Let us find the share of Al replaced by B at which Al6P5N (P31m) reaches a lattice parameter a of 5.516 Å, to within 0.060 Å. We try settings one at a time, calculating each with VASP at the PBE level. Only the settings 0, 33.3, 66.7, 83.3 and 100 % are open to us, so we work with these.

Our first try is at 66.7 %, and it comes out at 5.740 Å. The value is above the target, but a single run does not show the direction. A second run at 0 % gives 6.494 Å.

Using a linear estimate through the last two points gives about 87 %. The nearest setting is 83.3 %, and there the value is 5.542 Å. This meets the target of 5.516 Å within the tolerance, which took three runs in all.